For LiCo2Ge (Heusler), the share of Co replaced by Ni that gives a density of 7.443 g/cm³ within 0.010 g/cm³ is determined with PET-OMat-S, using UPET. No settings other than 0, 33.3, 50, 83.3 and 100 % can be used for runs.

The initial calculation is performed at 33.3 % and yields 7.381 g/cm³.

The value lies below the target. To establish the direction, a further run is made at 83.3 %, which gives 7.235 g/cm³.

The last two runs, joined by a straight line, point to about 12 %. The nearest setting that can be used is 0 %, where 7.437 g/cm³ is found.

This lies within the tolerance of the target, and the search is stopped here.